Target: electron affinity of Li3PSe2S2 (Fmm2) equal to 3.72 eV within 0.03 eV, varying thickness of a film with (110) faces. Method PBE, code Quantum ESPRESSO. There are no runs outside 5.8, 8.7, 11.6 and 14.4 Å, so intermediate settings cannot be checked.

A first run at 14.4 Å yields 3.81 eV. Too high at the extreme setting means the remaining settings are all on one side. The next run uses 8.7 Å and returns 3.61 eV. The target is bracketed by 8.7 Å and 14.4 Å. At 11.6 Å, between the two, the result is 3.72 eV. This meets the target within the tolerance. Total: three runs.